The search is for a crystal among 11 crystals of space group P4/mmm whose bulk modulus is 113.0 GPa within 8.0 GPa. Calculations with optB88-vdW in SIESTA 5.4.2 are done for one candidate at a time. The following table lists the previously calculated formation energy of each candidate.

| candidate | formation energy (eV/atom) |
|---|---|
| Li5AgSO2 | -1.5985 |
| Y2PN | -1.6673 |
| Li2PbAsN | -0.2074 |
| La2PN | -1.4215 |
| ZrTiN2 | -2.1433 |
| ReTcO6 | -1.7840 |
| Rb2Sn2O5 | -1.6302 |
| SrZnO2 | -2.3116 |
| SrCuO2 | -2.0579 |
| HfGeN2 | -0.8595 |
| ZrHfN2 | -2.1787 |

For crystals of space group P4/mmm, earlier results show that a higher formation energy mostly goes with a lower bulk modulus. This was used to guide the choice.

For Li5AgSO2, taken as the first candidate, 50.6 GPa is obtained. As the result is below the target, ZrTiN2 was chosen next for its lower formation energy (-2.1433 eV/atom). This gives 256.2 GPa. A straight line through the last two results puts the target at a formation energy of about -1.7638 eV/atom. Of the remaining candidates, ReTcO6 comes nearest (-1.7840 eV/atom), and it gives 230.2 GPa. As the result is above the target, Rb2Sn2O5 was chosen next for its higher formation energy (-1.6302 eV/atom). This gives 73.0 GPa. Taking the last two results as a straight line, the target corresponds to a formation energy of roughly -1.6693 eV/atom. Y2PN (-1.6673 eV/atom) is the nearest remaining candidate, and 109.2 GPa is obtained for it. The search therefore stops here, since this is the crystal that was sought.